For MgSiN2 (Pna2_1), the biaxial strain in the (010) plane giving a minimum direct gap of 4.27 eV, within 0.03 eV, was sought. The runs used WC in Quantum ESPRESSO. All crystals were taken in structures that had already been relaxed with PBEsol. Runs were available for 0, +1, +2 and +3 %, and only for these.

The search began at 0 %, which gave 4.46 eV.

Next came +2 %, which gave 4.18 eV. It was chosen because the first run, made at an extreme setting, had given a value that was too high, leaving settings on one side only.

From the last two runs, a linear estimate placed the target near +1.4 %. Since +1 % was the closest available setting, it was used, giving 4.33 eV.

The search ended without a setting within the tolerance. Settings +1 % and +2 %, which were neighbours, gave results on either side of 4.27 eV. +1 % came closest with 4.33 eV. Linear interpolation between them placed the target at about +1.4 %.